Screening crystals that contain tantalum for a chosen band gap

Goal: among 15 crystals that contain tantalum, find one whose band gap is 2.577 eV within 0.200 eV. Calculations use HSE03 in VASP 6.6.1, one crystal at a time. Geometries were taken from an earlier relaxation with r2SCAN. We already have the mean atomic mass for each crystal, listed below.

```
candidate              mean atomic mass (u)
TaP4 (P4/mmm)                            61
TaP (I4_1md)                            106
Ta3VN4O4 (Cm)                            59
NaLiTa2S6 (Cmmm)                         58
Ca2ScTaO6 (P4/mmm)                       40
TaRuP (half-Heusler)                    104
HfTi2TaO8 (C2/m)                         49
TaP (WC type)                           106
LuScTa2O8 (P2)                           59
TaRuAs (half-Heusler)                   119
K2TaNbO6 (P4mm)                          45
YScTa2O8 (P2)                            52
Sr2ScTaO6 (P4/mmm)                       50
TaTe4 (P4/mcc)                          138
K2TaSbO6 (P4/mmm)                        48
```

We use a trend from earlier results for crystals that contain tantalum: where the mean atomic mass is higher, the band gap is mostly smaller.

We start with TaP4, which gives 0.000 eV.

Below target. Ca2ScTaO6 has a lower mean atomic mass, 40 u, and gives 2.985 eV.

A line through the last two points suggests a mean atomic mass of roughly 43 u. Among those left, K2TaNbO6 is closest at 45 u and gives 2.651 eV.

This is the crystal we wanted. We stop here.